# Setting the volume per atom of CsO (Immm) by variation of biaxial strain in the (100) plane

Using vdW-DF-C09 in SIESTA, runs on CsO (Immm) are made at several values of biaxial strain in the (100) plane until the volume per atom comes to 24.60 Å³, within 0.04 Å³. Only the settings -1, 0, +1 and +2 % were available for the calculations.

The first run, at 0 %, gave 24.10 Å³. It is known that stretching a crystal usually gives it more volume. As the present value is too low, the search moved to +2 %, which gave 24.61 Å³.

The target is thus met within the tolerance, and the search concludes. Interpolation between the runs places exactly 24.60 Å³ near +1.96 %.